The task is to find the pressure for which the lattice parameter c of ZnHgS2 (P6_3mc) equals 25.7555 Å, allowing 0.0200 Å. Runs are done with Stillinger-Weber in LAMMPS 22 Jul 2025. We are restricted to 0, 1.5, 3 and 4.5 GPa. Any other setting cannot be run.

Run 1, at 3 GPa, gives 25.5290 Å. The result is too low, and pressure usually shortens the lattice parameters. Moved to 1.5 GPa accordingly, which gives 25.6330 Å. From a linear estimate the target lies at about −0.3 GPa. The run at 0 GPa, as near as is available, gives 25.7687 Å. This is close enough to 25.7555 Å, so the search ends here, after three runs.